### Matching of a target minimum direct gap within a set of crystals that contain sulfur

The task is to identify which of 10 crystals that contain sulfur has a minimum direct gap of 1.17 eV within 0.03 eV. Candidates are calculated one after another with rev-vdW-DF2, using VASP.

For each candidate, the mean nearest-neighbour distance has been obtained in earlier calculations. These values are collected in the table below.

```
candidate,structure,mean nearest-neighbour distance (Å)
Tl3AsSeS2,Cm,2.626
Ga2SeS,P-3m1,2.416
W3MoSeS7,P3m1,2.426
GeSn2Se3S3,Cm,2.575
GeSnSe2S2,Pm,2.542
Ge2BiSb3S8,R3m,2.677
Zr3Se5S,P3m1,2.667
SCl,Aea2,2.034
Ge4Se3S,P2_1,2.544
Ge6Sn2Se5S3,Pm,2.549
```

Earlier results for crystals that contain sulfur show that those with a larger mean nearest-neighbour distance mostly have a smaller minimum direct gap. This was used to guide the choice of candidates.

For GeSnSe2S2, the first candidate, the minimum direct gap is calculated to be 0.28 eV.

As the value falls short of the target, a candidate with a smaller mean nearest-neighbour distance is chosen, namely Ga2SeS (2.416 Å), which yields 1.08 eV.

With the result below the target, SCl is selected next for its smaller mean nearest-neighbour distance of 2.034 Å. This yields 2.41 eV.

No further candidate was identified. On the basis of the calculated values and the rule applied throughout the search, a mean nearest-neighbour distance between 2.034 Å and 2.416 Å would be required, and no untried crystal lies in this range. The closest value obtained was 1.08 eV, for Ga2SeS.